## Reaching a set density in Ta2WCN2 (Amm2) by varying the strain along [010] under uniaxial stress

Which strain along [010] under uniaxial stress puts the density of Ta2WCN2 (Amm2) at 14.472 g/cm³, within 0.020 g/cm³? Calculations with r2SCAN+rVV10 in VASP 6.6.1 settle it. Runs are only available at -3, -1.5, 0, +1.5 and +3 %.

The first run, at 0 %, gives 14.271 g/cm³.

The value is too low, and since stretching a crystal usually lowers its density, the next run uses -1.5 %. It gives 14.372 g/cm³.

A linear estimate from the last two runs points to about -3.0 %, so I ran the nearest setting, -3 %: 14.475 g/cm³.

That is within the tolerance, so the search stops here.